Reaching a wanted minimum direct gap in SiGeO4 (P2_12_12) by adjusting the biaxial strain in the (100) plane

Our aim is to find the biaxial strain in the (100) plane at which SiGeO4 (P2_12_12) has a minimum direct gap of 5.6 eV, within 0.1 eV. To this end we carry out a series of HSE06@PBE calculations in GPAW 26.7.0. The crystal structures used here had been relaxed beforehand with PBEsol. Here the choice is limited: a run can be performed at -1.2, 0, +1.2 and +2.4 %, and at no other setting.

Starting at 0 %, we obtain 5.2 eV. This is too low, and a single run does not tell us which way to move, so we make a second run at +2.4 %. It gives 4.5 eV. A straight line through the last two runs reaches the target at about -1.4 %. The nearest available setting is -1.2 %, which gives 5.6 eV. That falls within the tolerance, so no further runs are needed, and the search is complete after three runs.